Which of 11 crystals of space group C2 that contain oxygen has a density of 3.823 g/cm³, within 0.200 g/cm³? We calculate the density for one candidate at a time, using SevenNet-l3i5 in SevenNet. We already know the mean atomic mass for all candidates. The table shows these values.

<table>
<tr><th>candidate</th><th>mean atomic mass (u)</th></tr>
<tr><td>LuYGe2O7</td><td>47.38</td></tr>
<tr><td>Sc4SeS2O3</td><td>37.09</td></tr>
<tr><td>Mg2Se3C2O3</td><td>35.75</td></tr>
<tr><td>SiGe2PbO8</td><td>42.38</td></tr>
<tr><td>Hf3Si2Ge2SnO16</td><td>46.32</td></tr>
<tr><td>Sc2TaNbO8</td><td>40.98</td></tr>
<tr><td>HfSi2O6</td><td>36.74</td></tr>
<tr><td>La2TaNbO8</td><td>56.64</td></tr>
<tr><td>Mg2C2S3O3</td><td>21.68</td></tr>
<tr><td>Y2TaNbO8</td><td>48.30</td></tr>
<tr><td>SiO2</td><td>20.03</td></tr>
</table>

I used a trend from earlier results for crystals of space group C2 that contain oxygen. In these, a higher mean atomic mass mostly comes with a higher density.

1. We start with Y2TaNbO8. The result is 6.309 g/cm³.
2. This is too high. So we pick a crystal with a lower mean atomic mass: Mg2Se3C2O3, with 35.75 u. It gives 2.915 g/cm³.
3. Fitting a straight line to the last two results, we expect the target at a mean atomic mass of about 39.11 u. The best match left is Sc2TaNbO8, with 40.98 u. This gives 5.968 g/cm³.
4. A linear estimate from the last two results gives a mean atomic mass of about 37.31 u. Sc4SeS2O3 is the closest of the remaining candidates, with 37.09 u. It gives 3.723 g/cm³.

It meets the target within the tolerance. The search needed four runs to find this crystal.